The question considered here is the biaxial strain in the (001) plane at which SiGeO4 (C2) attains a volume per atom of 16.501 Å³, with a tolerance of 0.030 Å³. Calculations with PET-OMat-S, carried out in UPET, are used to answer it. Calculations are available only at -0.75, 0, +0.75 and +1.5 %.

The first run, at 0 %, gives 16.276 Å³. Stretching a crystal usually gives it more volume, as is known. As the value so far is too low, the search continues with +0.75 %, which produces 16.490 Å³. The value is thus close enough to the target of 16.501 Å³, and the search concludes.